Search over strain along [001] under uniaxial stress for a chosen band gap of LiF (rock salt)

The question is at which strain along [001] under uniaxial stress the band gap of LiF (rock salt) reaches 9.097 eV, within 0.010 eV. This is answered by calculations with PBE in Elk 10.4.9. Geometries were taken from a previous relaxation with PBEsol. Apart from 0, +1, +2 and +3 %, no settings are accessible to the runs.

Starting at 0 %, the result is 9.229 eV.

+2 % was taken next, giving 9.100 eV. This follows because the first run, made at an extreme setting, was too high, so only settings on one side were left.

With 9.100 eV at +2 %, the target of 9.097 eV is met. In total, two runs were needed.